The question addressed here is which pressure yields a band gap of 0.69 eV for WMo3Se2S6 (Cm), within 0.02 eV. It is answered by LDA calculations in GPAW. Structural relaxation was carried out with r2SCAN+D3(BJ) before the calculations reported here. The settings accessible to the calculations are restricted to 0, 1.5, 3 and 6 GPa.

A first run at 0 GPa gives 0.78 eV. With the first run placed at the extreme setting and its value too high, all remaining candidates lay on one side. Of these, 1.5 GPa was calculated next and yielded 0.68 eV.

The result therefore agrees with the target of 0.69 eV within the tolerance, so no further runs were made. In total, two runs were required. By interpolating between the calculated points, a setting of about 1.35 GPa is estimated for a value of exactly 0.69 eV.